This entry records the search for the biaxial strain in the (11-20) plane at which the density of LiTaO3 (R3c) reaches 7.87 g/cm³, within 0.03 g/cm³. Each run is a PET-OMAD-S+D3(BJ) calculation performed in UPET. Calculations are available only at the following settings: -2.4, -1.2, 0, +1.2 and +2.4 %.

Starting at 0 %, the value obtained is 7.65 g/cm³. So far the result is too low. It is known that stretching a crystal usually lowers its density. The search therefore moves to -2.4 %, which yields 7.92 g/cm³.

The results at -2.4 % and 0 % bracket the target. A run at -1.2 %, which lies between them, yields 7.78 g/cm³. No available setting meets the tolerance. The target of 7.87 g/cm³ lies between the results for the neighbouring settings -2.4 % and -1.2 %, but neither is close enough. The closer of the two is -2.4 %, with 7.92 g/cm³. Linear interpolation between the two results reaches the target at about -2.0 %.